### Search over biaxial strain in the (10-10) plane for the wanted band gap of K3CO3F (R-3c)

The question for K3CO3F (R-3c) is at which biaxial strain in the (10-10) plane its band gap reaches 3.67 eV, within 0.01 eV. We are answering it with LDA calculations in SIESTA. The crystal structures were relaxed beforehand with PBE. Runs are only possible at -2, -1, 0, +1 and +2 %.

We started at +1 % and got 3.48 eV. That is too low, and one run doesn't tell us which way to go, so we tried 0 % next. It gives 3.55 eV. Drawing a straight line through the last two results puts the target near -1.7 %. We ran the closest available setting, -2 %, and got 3.67 eV. This is close enough to the target of 3.67 eV, and we stop after three runs.

For reference, the full set of runs follows in the order they were carried out.

\begin{tabular}{lr}
\hline
strain (\%) & band gap (eV) \\
\hline
1 & 3.48 \\
0 & 3.55 \\
-2 & 3.67 \\
\hline
\end{tabular}